Our task is to find a crystal. It should have a formation energy of -0.81 eV/atom, within 0.07 eV/atom. The candidates are 11 crystals of space group Cmcm, and we calculate them one by one with HSE06 in the unnamed code.

Before we start, let us look at what is known. Earlier calculations provide the mean nearest-neighbour distance of each candidate. The table lists them.

| candidate | mean nearest-neighbour distance (Å) |
|---|---|
| NiPbO2 | 1.947 |
| ZrSn2 | 2.965 |
| ZrGa2 | 2.751 |
| NiB | 1.942 |
| ZrPb2 | 3.080 |
| Al2Ru | 2.553 |
| CaNiO2 | 1.987 |
| NaBF4 | 1.552 |
| SrO2 | 1.819 |
| HfCo2SiGe | 2.346 |
| ZrGe2 | 2.676 |

For crystals of space group Cmcm, a larger mean nearest-neighbour distance mostly goes with a higher formation energy. Earlier results show this. It helps us pick the next candidate.

Our first choice is CaNiO2. For it we obtain -2.05 eV/atom.

The result is below what we want. We turn to ZrGe2, which has a larger mean nearest-neighbour distance of 2.676 Å. Its calculation gives -0.67 eV/atom.

A linear estimate from the last two results places the target near a mean nearest-neighbour distance of 2.606 Å. The closest remaining candidate is Al2Ru, at 2.553 Å, giving -0.79 eV/atom.

That is a match. The crystal meets the target of -0.81 eV/atom, and the search ends after three runs.